**Control of the strain along [100] under uniaxial stress to set the effective hole mass of TiFe2O5 (Cmcm)**

We determine the strain along [100] under uniaxial stress at which the effective hole mass of TiFe2O5 (Cmcm) reaches 1.417 mₑ within 0.010 mₑ, using PBE calculations in VASP. Calculations are available only at the following settings: -3, -1.5, 0, +1.5 and +3 %.

At -3 %, the initial calculation yields 1.334 mₑ. An extreme setting was tried first. Its result was too low, which leaves only the settings on one side of it. Of these, 0 % is run next and gives 1.418 mₑ. This lies within the tolerance, and the search ends.